We look for a minimum direct gap of 5.083 eV, within 0.100 eV, among 12 crystals that contain sulfur. The minimum direct gap is calculated with PBE in VASP, one candidate at a time.

We do not need to calculate the mean atomic mass. It is known for all candidates:

| candidate | mean atomic mass (u) |
|---|---|
| Al6Cd4SO12 (I-43m) | 36.3 |
| BiHS (P4/nmm) | 80.7 |
| NaCuH2S2 (Pccm) | 25.4 |
| Pb7Se3S4 (R3m) | 129.7 |
| Cu2Ag2SO (Cmm2) | 65.1 |
| Li4SiGeS6 (Cm) | 26.7 |
| Na3AsS4 (P-42_1c) | 34.0 |
| CaZn6CdS8 (P-42m) | 50.1 |
| BeS (wurtzite) | 20.5 |
| ZrHfS4 (I-4m2) | 66.3 |
| RbLaS2 (R-3m) | 72.1 |
| SiS2 (I-42d) | 30.7 |

Earlier results for crystals that contain sulfur link the two properties the opposite way: a higher mean atomic mass mostly comes with a smaller minimum direct gap. This holds for crystals that contain sulfur, and we use it to guide the choice.

We begin with Al6Cd4SO12 and get 2.752 eV.

We are below the target. So we look for a lower mean atomic mass. BeS, at 20.5 u, gives 5.088 eV.

BeS gives 5.088 eV. That meets the target of 5.083 eV. It took two runs.